### Locating a crystal with a given transverse speed of sound among crystals of three elements

For 12 crystals of three elements, a transverse speed of sound of 2.852 km/s is sought, within 0.100 km/s. One candidate at a time is calculated, using PBE in VASP 6.6.1.

The mean nearest-neighbour distance of each candidate is known from earlier calculations. The values are listed below.

```
candidate                  mean nearest-neighbour distance (Å)
SrPbO3 (cubic perovskite)                               2.3226
CoNiW2 (Pmmm)                                           2.6455
MgCd2S3 (P6_3mc)                                        2.5162
MgBeO2 (Cm)                                             1.7468
MnPtSb (half-Heusler)                                   2.6971
Sc2CdS4 (I-4)                                           2.4713
CaZn3O4 (Amm2)                                          2.0244
LiAgCl2 (P4/mmm)                                        2.7328
Ga2InN3 (Imm2)                                          1.9992
Ge2PbS3 (P-3m1)                                         2.7793
AlIn2N3 (I-4m2)                                         2.0562
Al4GaP5 (I-4m2)                                         2.3830
```

The choice is guided by earlier results for crystals of three elements. In these, a larger mean nearest-neighbour distance mostly went with a lower transverse speed of sound.

First, LiAgCl2 is calculated. The result is 1.700 km/s. Too low a value is found. Next comes SrPbO3, whose mean nearest-neighbour distance is smaller, at 2.3226 Å. The result is 2.812 km/s. This crystal meets the requirement. The search is finished after two runs.